### Worked example: the strain along [110] under uniaxial stress at which Sc2Hg3Sb4 (P-43m) reaches a given minimum direct gap

For Sc2Hg3Sb4 (P-43m) we seek the strain along [110] under uniaxial stress that brings its minimum direct gap to 0.71 eV, allowing a tolerance of 0.01 eV. The calculations are run with r2SCAN in VASP. The calculations can be carried out only at the following settings: 0, +1.2, +2.4 and +3.6 %.

At +3.6 % the calculation gives 0.65 eV.
With the first run made at a limit of the range and its value too low, settings on only one side are left for consideration. +2.4 % is selected next. The result is 0.67 eV.
A linear estimate from the last two runs puts the target at roughly 0.0 %. The nearest setting we can use is 0 %, and there the result is 0.74 eV.
From a linear estimate, about +1.0 % should hit the target. The closest available setting is +1.2 %, and its result is 0.70 eV.
We are within the tolerance, so the search is complete.